Which of 11 crystals of space group R3m has a maximum zone-centre phonon frequency without LO shift of 275.44 cm⁻¹, to within 20.00 cm⁻¹? The maximum zone-centre phonon frequency without LO shift is obtained candidate by candidate from LDA calculations in CP2K. The bulk modulus of every candidate is known from earlier calculations and is given in the following table.

```
candidate,bulk modulus (GPa)
Ge4TeSe3,49.6
ZnCdTe2,49.2
Bi3SbSe6,46.9
Al3GaBiAs3,64.3
AlSbPN,86.0
BiSb3Se6,47.8
SiGe9,75.7
InBAsP,86.7
Cd4HgTe5,45.4
AlInSbN,75.7
Hg2TeS,52.9
```

Earlier results for crystals of space group R3m show that those with a higher bulk modulus mostly have a higher maximum zone-centre phonon frequency without LO shift. This trend guides the choice of candidates.

1. The initial calculation, for Ge4TeSe3, yields 153.37 cm⁻¹.
2. A result below the target calls for a crystal with a higher bulk modulus. The next candidate, Al3GaBiAs3 (64.3 GPa), gives 370.15 cm⁻¹.
3. The last two results, taken on a straight line, point to a bulk modulus of about 57.9 GPa. The closest remaining crystal, Hg2TeS with 52.9 GPa, gives 250.82 cm⁻¹.

The search ended without a match. The results so far and the rule that guided the search place the wanted crystal at a bulk modulus between 52.9 GPa and 64.3 GPa, but none of the untried candidates lies in that range. The closest result was that of Hg2TeS, at 250.82 cm⁻¹.